Among 10 crystals that contain chromium, one with a density of states near the Fermi level of 1.19 states/eV per atom, within 0.03 states/eV per atom, was sought. Each candidate was calculated in turn with revTPSS in VASP 6.6.1. Each candidate's mean nearest-neighbour distance, known from previous calculations, is shown in the table below.

<table>
<tr><th>candidate</th><th>structure</th><th>mean nearest-neighbour distance (Å)</th></tr>
<tr><td>TaCrN2</td><td>P4/mmm</td><td>2.1273</td></tr>
<tr><td>Cr2AlC</td><td>P6_3/mmc</td><td>2.1213</td></tr>
<tr><td>CrB4</td><td>Pnnm</td><td>1.7897</td></tr>
<tr><td>Cr3Pt</td><td>Pm-3n</td><td>2.3730</td></tr>
<tr><td>CrSb</td><td>NiAs type</td><td>2.7043</td></tr>
<tr><td>Cr3Pt</td><td>P6_3/mmc</td><td>2.4600</td></tr>
<tr><td>Cr3GaB4</td><td>Pmmm</td><td>1.9491</td></tr>
<tr><td>TiNbCrN3</td><td>P3m1</td><td>2.1023</td></tr>
<tr><td>CrB</td><td>I4_1/amd</td><td>1.9552</td></tr>
<tr><td>CrS</td><td>NiAs type</td><td>2.4137</td></tr>
</table>

The candidates were ordered using earlier results for crystals that contain chromium: in those, a larger mean nearest-neighbour distance mostly meant a higher density of states near the Fermi level. The search began with CrB4, which gave 0.07 states/eV per atom. The result was too low. Next came Cr3Pt (P6_3/mmc), with a larger mean nearest-neighbour distance of 2.4600 Å, which gave 1.18 states/eV per atom. That result was within the tolerance, and the search among the crystals ended with this one.